## Finding the biaxial strain in its plane at which CdI2 (single layer) reaches a target electron affinity

We look for the biaxial strain in its plane that brings the electron affinity of CdI2 (single layer) to 3.56 eV (tolerance 0.01 eV), using HSE06@PBE in GPAW. The geometries are those relaxed beforehand with PBEsol. Runs are possible only at 0, +1, +2 and +3 %.

Starting at 0 %, the calculation returns 3.47 eV.

The first run sits at an end of the available range, and its value is too low. This leaves settings on one side only. The next run uses +1 % and gives 3.50 eV.

A straight line through the last two results puts the target at roughly +3.0 %. At +3 %, the nearest setting available, the value is 3.57 eV.

This lies within the tolerance, so the search ends after three runs.